Among 11 crystals of space group R-3m, we seek an effective hole mass of 0.683 mₑ, allowing a deviation of 0.040 mₑ. Calculations with LDA in CP2K proceed one candidate at a time. A relaxation with PBEsol precedes these calculations and fixes the crystal structures.

The following table gives, for every candidate, the band gap known from earlier calculations.

| candidate | band gap (eV) |
|---|---|
| ScInN2 | 1.778 |
| MnS | 0.539 |
| Sc3GaN4 | 0.402 |
| Sc3InN4 | 0.546 |
| B | 1.412 |
| Na4HgP2 | 0.788 |
| ZnSiN2 | 2.142 |
| Mg4Zn3O7 | 2.643 |
| Cs4NiAs2Cl12 | 0.688 |
| Ge2Pb3Te5 | 0.460 |
| Cs4MgAs2Cl12 | 2.992 |

Earlier results for crystals of space group R-3m show that those with a larger band gap mostly have a larger effective hole mass. This guides the choice of candidates. A first calculation, for MnS, returns 0.243 mₑ. We are below the target and move to B, whose band gap of 1.412 eV is larger. This gives 0.288 mₑ. Too low a value calls for a larger band gap. With 2.142 eV, ZnSiN2 fits, and its calculation yields 0.663 mₑ. With this crystal the search reaches its goal. It takes three runs in all.